Here the aim is to find, among 10 films with (0001) faces, one with a surface energy of 0.220 J/m², within 0.050 J/m². The calculations use PBE in GPAW and cover one candidate at a time.

The following table collects known values. It lists the mean nearest-neighbour distance of each candidate, as found in earlier calculations.

| candidate | crystal structure | film | mean nearest-neighbour distance (Å) |
|---|---|---|---|
| Ga3Ni2(0001) | P-3m1 | 4.9 Å | 2.50 |
| Y2O3(0001) | P-3m1 | 17.7 Å | 2.28 |
| TiC(0001) | P6_3/mmc | 17.2 Å | 2.08 |
| Cd(0001) | hcp | 13.2 Å | 3.02 |
| MgSiO3(0001) | R-3 | 9.1 Å | 1.83 |
| CuS(0001) | P6_3/mmc | 22.0 Å | 2.22 |
| In3Cd(0001) | P6_3/mmc | 10.8 Å | 3.29 |
| Pb(0001) | hcp | 11.9 Å | 3.44 |
| Al(0001) | P6_3/mmc | 7.1 Å | 2.84 |
| ScHf3(0001) | P6_3/mmc | 5.0 Å | 2.92 |

Earlier work on films with (0001) faces gives a rule. A larger mean nearest-neighbour distance mostly means a lower surface energy. The search follows this rule.

The search starts with Y2O3(0001). It gives 0.715 J/m². The value is too high. So the search moves to a larger mean nearest-neighbour distance. The next candidate is Al(0001) (2.84 Å), which gives 0.786 J/m². The result for Al(0001) moved away from the target. This goes against the rule of thumb. So the mean nearest-neighbour distance is not all that counts. The search goes on. Since the last result is too high, the next candidate has a larger mean nearest-neighbour distance: Pb(0001), at 3.44 Å, giving 0.229 J/m². This crystal is the one sought. The search took three runs.